Setting share of Cu replaced by Au for a target mean nearest-neighbour distance in Mn3Cu3Sn2 (Amm2)

The question is at which share of Cu replaced by Au the mean nearest-neighbour distance of Mn3Cu3Sn2 (Amm2) reaches 2.7062 Å, within 0.0090 Å. Calculations with PBE in VASP answer it. Runs are available only at the following settings: 0, 33.3, 66.7 and 100 %.

Starting at 0 % gives a value of 2.6357 Å. The opening run used the extreme setting at one end. Its value lay below the target. The remaining candidates all lie on one side of it. Of these, 33.3 % comes next. It yields 2.7013 Å. The tolerance is met. The search is complete after two runs.